## Finding the biaxial strain in the (001) plane that gives AlGa3Bi2As2 (Pm) a prescribed in-plane stress

At what biaxial strain in the (001) plane does the in-plane stress of AlGa3Bi2As2 (Pm) come to 1.9 GPa? A result within 0.2 GPa is accepted, and each run is made with PET-MAD-S 1.6 in UPET. Calculations can be carried out at the following settings only: -2, -1, +1 and +2 %.

The search is begun at +1 %, where 1.0 GPa is found. The next setting is fixed by the observation that more stretching needs more tensile stress. As the present value is too low, the run is made at +2 %. It gives 2.0 GPa. The required value, 1.9 GPa, is reproduced within the tolerance, and the search is concluded.